# Finding the pressure at which Nb (bcc) has the desired density of states near the Fermi level

At what pressure does the density of states near the Fermi level of Nb (bcc) reach 1.414 states/eV per atom, within 0.006 states/eV per atom? This is determined by calculations with PBEsol in SIESTA 5.4.2. Runs can be carried out at the following settings only: 0, 4, 8 and 16 GPa.

At 0 GPa, the first calculation yields 1.479 states/eV per atom.

The first value, obtained at the extreme setting, exceeds the target. Only one side is left open, and the next run, with 8 GPa, gives 1.413 states/eV per atom.

This is within the tolerance, and the search ends here.